For 10 crystals that contain germanium, the mean nearest-neighbour distance is computed one by one with PET-MAD-S 1.6 using UPET 0.3.1, until a value of 1.8822 Å within 0.0400 Å is found.

For each candidate, the mean atomic mass is available in advance, as shown below.

| candidate | structure | mean atomic mass (u) |
|---|---|---|
| CuGePS | R3m | 49.80 |
| Zr4GeSb7 | Pm | 107.49 |
| GeTe | rock salt | 100.11 |
| Ba2SrCdSiGe4 | Cm | 88.14 |
| GeSn3O8 | Cmmm | 46.40 |
| Ni2SiGe | Pmc2_1 | 54.53 |
| CsKGe2I6 | R3m | 107.87 |
| Ti5W3Si6Ge2 | Pmm2 | 69.04 |
| Ge2Sn | P-6m2 | 87.99 |
| LiGe2N3 | Cmc2_1 | 32.37 |

For crystals that contain germanium, a larger mean nearest-neighbour distance has mostly been found together with a higher mean atomic mass in earlier results, and candidates are chosen on this basis.

The first crystal calculated is GeTe, with a mean nearest-neighbour distance of 2.9865 Å. Since the result is too high, a lower mean atomic mass is required. The candidate LiGe2N3 (32.37 u) gives 1.8611 Å. This crystal is accordingly taken as the one that was looked for, and no further crystals are examined.